**Crystals that contain molybdenum screened for a target density**

Task: among 9 crystals that contain molybdenum, find one with a density of 7.67 g/cm³ ± 0.30 g/cm³. Candidates are calculated one by one with HSE06 in the unnamed code.

The mean atomic mass, already known, is listed for each candidate:

| candidate | structure | mean atomic mass (u) |
|---|---|---|
| TiMoSi | Fmmm | 57.3 |
| Nb2Mo3 | I4/mmm | 94.7 |
| MoP | NiAs type | 63.5 |
| GaMoO4 | Cmmm | 38.3 |
| Ta5Mo3 | P4/mmm | 149.1 |
| Pt2Mo | I4/mmm | 162.0 |
| Ti2Pd3MoGe3 | Amm2 | 81.0 |
| Ta3Mo3CN5 | P2 | 76.1 |
| TaWMo4 | Cmmm | 124.8 |

The selection was guided by earlier results for crystals that contain molybdenum, according to which those with a higher mean atomic mass mostly have a higher density.

1. First run, Ti2Pd3MoGe3: density 8.80 g/cm³.
2. Too high. Next is MoP, whose mean atomic mass is lower (63.5 u). Result: 7.47 g/cm³.

This matches the target within the tolerance, and the search ends with this crystal.